# Searching over the pressure for a target minimum direct gap in Mg2Zn5O7 (R3m)

Here the aim is to adjust the pressure until the minimum direct gap of Mg2Zn5O7 (R3m) comes within 0.007 eV of 1.017 eV. Each run is a calculation with PBEsol in Quantum ESPRESSO. In the present case, a calculation can be run at 0, 4, 8, 12 and 16 GPa only.

To begin with, we try 0 GPa, and the result is 0.965 eV. With the first run at an end of the range and its result too low, the remaining candidates lie on one side. 8 GPa is run next and gives 1.039 eV. Assuming a straight line through the two most recent points, we expect the target at about 5.6 GPa. The run at 4 GPa, the nearest available setting, gives 1.005 eV. At this stage we have tried the neighbouring settings 4 GPa and 8 GPa. The target of 1.017 eV lies between their results, but neither falls within the tolerance, so the search stops here. The nearest result belongs to 4 GPa and equals 1.005 eV. A linear estimate places the target at roughly 5.4 GPa.

The following table summarizes the runs discussed so far, arranged in the sequence in which they were performed.

| pressure (GPa) | minimum direct gap (eV) |
|---|---|
| 0 | 0.965 |
| 8 | 1.039 |
| 4 | 1.005 |